Which of 11 crystals that contain nickel has an elastic constant C12 of 148 GPa, within 4 GPa? The elastic constant C12 is computed one candidate at a time with PET-OMat-S in UPET 0.3.1.

Each candidate's volume per atom, from earlier calculations:

| candidate | volume per atom (Å³) |
|---|---|
| MgZn2Ni (P4/mmm) | 14.6 |
| Y2Ni2BiSb (R3m) | 22.1 |
| Mn3Ni5 (Im-3m) | 11.8 |
| InNi4Ge (P-6m2) | 12.9 |
| MnFeNi3Pt3 (P-4m2) | 13.2 |
| ZrNiRuSi2 (I-4m2) | 14.7 |
| NiAgRu2 (P4/mmm) | 13.9 |
| Fe4Co5Ni (P4/mmm) | 11.3 |
| Al2NiAgSn2 (P-6m2) | 19.8 |
| NaSmNi4Si2 (P-6m2) | 16.9 |
| Al3Ni2Cu3 (P4mm) | 12.6 |

Among crystals that contain nickel, those with a larger volume per atom have mostly had a lower elastic constant C12 in earlier results. That guides which candidate to try.

I started with InNi4Ge. Its elastic constant C12 comes out as 179 GPa.

Too high. A larger volume per atom should help, so ZrNiRuSi2 (14.7 Å³) comes next and yields 139 GPa.

By a linear estimate the target needs a volume per atom of about 14.3 Å³. I ran MgZn2Ni (14.6 Å³), the nearest remaining, and got 90 GPa.

The result of MgZn2Ni moved away from the target, so the volume per atom is only part of the picture. As the value fell short of the target, MnFeNi3Pt3, whose volume per atom is smaller at 13.2 Å³, was calculated next and gave 148 GPa.

So this one matches 148 GPa, and the search ends here.